# Effect of pressure on the lattice parameter c of TaMo3N4 (R-3m)

Goal: find the pressure at which TaMo3N4 (R-3m) has a lattice parameter c of 30.011 Å, within 0.020 Å. We use PBE calculations in VASP. The data set covers 0, 3, 6 and 12 GPa and no other settings.

At 0 GPa, the first run gives 30.133 Å. So far the result is too high. We know that pressure usually shortens the lattice parameters. This points to 6 GPa, which gives 29.886 Å. By a straight line through the last two points, the target lies at about 3.0 GPa. Nearest setting: 3 GPa. Result: 30.000 Å. This matches the target of 30.011 Å within the tolerance. The search stops after three runs.